### Which of the crystals of three elements has the required density

Our task is to find, among 9 crystals of three elements, a crystal whose density equals 3.113 g/cm³ within 0.200 g/cm³. Calculations with PBEsol+D3 in VASP 6.6.1 are carried out for one candidate at a time. The mean atomic mass of each candidate is already known and is listed below.

| candidate | mean atomic mass (u) |
|---|---|
| MgAl2C2 (P-3m1) | 20.5 |
| Sr3SnO (Pm-3m) | 79.5 |
| BiClO (P4/nmm) | 86.8 |
| AgGaS2 (I-42d) | 60.4 |
| BaTiO3 (P4mm) | 46.6 |
| MgGeP2 (I-42d) | 39.7 |
| BPO4 (I-4) | 17.6 |
| TlCu2S2 (I4/mmm) | 79.1 |
| SrAuSi3 (I4mm) | 73.8 |

For crystals of three elements, earlier results indicate that the density is mostly higher where the mean atomic mass is higher. The choice of candidate is guided accordingly.

The search starts at BPO4, whose calculated density is 2.826 g/cm³. The result falls short of the target. We therefore turn to MgAl2C2, whose mean atomic mass is higher at 20.5 u, and obtain 3.047 g/cm³. This crystal is therefore the one sought, and the search ends here.